The share of Te replaced by S at which SrTe (rock salt) reaches the wanted mean nearest-neighbour distance

The question was at which share of Te replaced by S the mean nearest-neighbour distance of SrTe (rock salt) reaches 3.026 Å, to within 0.020 Å. I've tried to answer it with MACE-MPA-0 calculations in MACE 0.3.16. We can run at 0, 25, 50, 75 and 100 %, but not at anything in between or beyond those.

Starting at 50 %, I obtained 3.212 Å. That is above the target. To see which way the value moves, a second run was needed, and at 25 % it gave 3.290 Å. Since the last step took the value further from the target, I switched to 75 %, on the other side, which gave 3.127 Å. That was the right direction but not far enough. Continuing to 100 % gave 3.030 Å. That falls within the tolerance, so no further runs were needed.